Thickness of a film with (110) faces and the electron affinity of HgSe (zinc blende)

The aim is to find the thickness of a film with (110) faces at which HgSe (zinc blende) has an electron affinity of 5.09 eV within 0.03 eV, using PBE+D3(BJ) calculations in GPAW. Crystal structures were taken from earlier PBE relaxations. Runs are available only at 6.6, 11.1, 15.5 and 19.9 Å.

The first run, at 11.1 Å, gives 4.92 eV.

The result is below the target. To learn the direction, a run at 19.9 Å follows, which gives 5.19 eV.

The target lies between the results at 11.1 Å and 19.9 Å, so the next run is at 15.5 Å, which gives 5.09 eV.

This is within the tolerance, and the search ends.

The table below lists all runs described above in the order in which they were made.

| thickness (Å) | electron affinity (eV) |
|---|---|
| 11.1 | 4.92 |
| 19.9 | 5.19 |
| 15.5 | 5.09 |